Our goal is a crystal with a density of 18.78 g/cm³, within 0.30 g/cm³, among 8 crystals of space group P6_3/mmc that contain iridium. With r2SCAN in the unnamed code, we calculate one candidate at a time until we find one. For each candidate we already know the mean atomic mass, as listed below.

| candidate | mean atomic mass (u) |
|---|---|
| ZrIr3 | 167.0 |
| SrIrAs | 118.3 |
| IrB2 | 71.3 |
| Ir3Mo | 168.2 |
| Cu3Ir | 95.7 |
| Ir2CS | 107.1 |
| Ta2Al3Ir | 105.8 |
| IrRu3 | 123.9 |

We can guide the search with a trend seen in earlier results for crystals of space group P6_3/mmc that contain iridium: where the mean atomic mass is higher, the density is mostly higher as well.

We begin the search with IrRu3, obtaining a density of 15.06 g/cm³. That falls short of the target, so we move to ZrIr3, which has a higher mean atomic mass of 167.0 u. The calculation gives 17.79 g/cm³. The result lies below the target. Following the rule of thumb, we pick a crystal whose mean atomic mass is higher, namely Ir3Mo (168.2 u), and obtain 19.41 g/cm³. The results collected so far, read together with the rule behind the search, place the mean atomic mass of the wanted crystal between 167.0 u and 168.2 u. Since no candidate that remains untried has a mean atomic mass in that interval, the search stops here. The nearest value came from Ir3Mo, which gave 19.41 g/cm³.